Question: at which pressure does the lattice parameter a of VC (rock salt) reach 4.1361 Å, within 0.0030 Å? Calculations with PBE in CP2K answer it. Only the following settings are available: 0, 3, 6 and 12 GPa.

Start at 0 GPa. Result: 4.1546 Å. Because pressure usually shortens the lattice parameters and the current value is too high, the next setting to try is 6 GPa. This yields 4.1290 Å.

By a linear estimate the target lies near 4.3 GPa. The nearest setting available is 3 GPa. Result: 4.1415 Å. No setting meets the tolerance. 3 GPa and 6 GPa are neighbouring settings. The target 4.1361 Å lies between their results, but neither result is close enough. The closer one is 3 GPa, with 4.1415 Å. A straight line between the two results reaches the target at about 4.3 GPa.